On the biaxial strain in the (0001) plane required for a given in-plane stress of HfSn4Se10 (P-3m1)

The question considered here is which biaxial strain in the (0001) plane gives HfSn4Se10 (P-3m1) an in-plane stress of -1.9 GPa, to within 0.2 GPa. It is answered with rev-vdW-DF2 calculations carried out in VASP. The set of settings at which calculations were possible is limited to -1.5, -0.75, +0.75 and +1.5 %.

At +1.5 %, the initial run yields 1.6 GPa. Given that the present result is too high, and given that more stretching needs more tensile stress, the appropriate next setting is -0.75 %. It gives -0.9 GPa. A linear estimate from the last two runs places the target near -1.65 %. The closest setting that can be used is -1.5 %, and there the value is -1.9 GPa. Since this agrees with the target of -1.9 GPa to within the tolerance, the search concludes after three runs.